Which share of Si replaced by Ge brings the maximum zone-centre vibration frequency of Mg2Si (antifluorite) to 327.14 cm⁻¹, give or take 0.20 cm⁻¹? Runs with PBEsol in Quantum ESPRESSO settle it. The available runs cover 0, 25, 50 and 75 % and nothing in between.

Starting from 50 %, the calculation gives 326.54 cm⁻¹. This falls short of the target, but with only one result the direction is unclear. A second run at 0 % gives 334.91 cm⁻¹.

Since the target falls between the values at 0 % and 50 %, we try 25 %, which sits between them, and get 327.16 cm⁻¹. This result falls inside the tolerance, and the search stops here.